# Selecting from sheets that contain germanium by minimum direct gap

The aim is to find, among 10 sheets that contain germanium, a crystal whose minimum direct gap is 2.3 eV within 0.1 eV. Each candidate is calculated in turn with rev-vdW-DF2 in Quantum ESPRESSO 7.5.

The following values of mean nearest-neighbour distance for the candidates come from earlier calculations.

| candidate | form | mean nearest-neighbour distance (Å) |
|---|---|---|
| Ge2Bi3SbTe8 | single layer | 3.01 |
| GeBiSbS4 | single layer | 2.71 |
| TlGeF3 | single layer | 2.07 |
| ScGeSbTe4 | single layer | 2.93 |
| ZnGeCl6 | 2 layers | 2.35 |
| GeSe | parallel, Ge over Ge | 2.55 |
| AlGe2SbS5 | single layer | 2.60 |
| GeBi2Te4 | parallel, Te over Bi | 3.04 |
| ScGeBiTe4 | single layer | 2.96 |
| HgGeSe2 | single layer | 2.62 |

Within sheets that contain germanium, mean nearest-neighbour distance and minimum direct gap mostly move in opposite directions in earlier results, with a larger mean nearest-neighbour distance giving a smaller minimum direct gap. This guides which candidate comes next. First up is ScGeBiTe4, with a result of 0.9 eV. Since the value is too low, HgGeSe2 follows, with its smaller mean nearest-neighbour distance of 2.62 Å. The result is 0.2 eV. Against expectation, the value for HgGeSe2 moves off target. Other factors besides mean nearest-neighbour distance play a part, and the search goes on. Since the value is too low, TlGeF3 follows, with its smaller mean nearest-neighbour distance of 2.07 Å. The result is 4.4 eV. A linear estimate puts the target near a mean nearest-neighbour distance of 2.35 Å, so ZnGeCl6, the nearest remaining at 2.35 Å, comes next. The result is 2.3 eV. It is therefore the crystal that was sought, and no further candidates need checking.